Among 12 crystals of space group P-4m2 that contain selenium, a crystal with a density of 3.8 g/cm³, within 0.1 g/cm³, was sought. Candidates were calculated one after another using PET-OMAD-S in UPET 0.3.1. Each candidate is listed below with its mean atomic mass, which was known before the search.

| candidate | mean atomic mass (u) |
|---|---|
| HgCdSe2 | 117.74 |
| HgPbSe2 | 141.43 |
| ZnHgSe2 | 105.98 |
| Zn4Se3S | 66.31 |
| Cd4Se3S | 89.83 |
| Hg4Se3S | 133.92 |
| Zn2SeO | 56.43 |
| In3AgAs2Se2 | 95.01 |
| CuAsSe2 | 74.10 |
| Pb2TeSe | 155.24 |
| ZnCdSe2 | 83.93 |
| MgBeSe2 | 47.81 |

Earlier results for crystals of space group P-4m2 that contain selenium showed that those with a higher mean atomic mass mostly had a higher density. This guided the choice of candidates.

1. Zn2SeO was calculated first and gave 5.7 g/cm³.
2. The value was too high. The search moved to a lower mean atomic mass with MgBeSe2 (47.81 u), which gave 3.8 g/cm³.

Its result lay close enough to the target of 3.8 g/cm³, so this was the crystal that was looked for.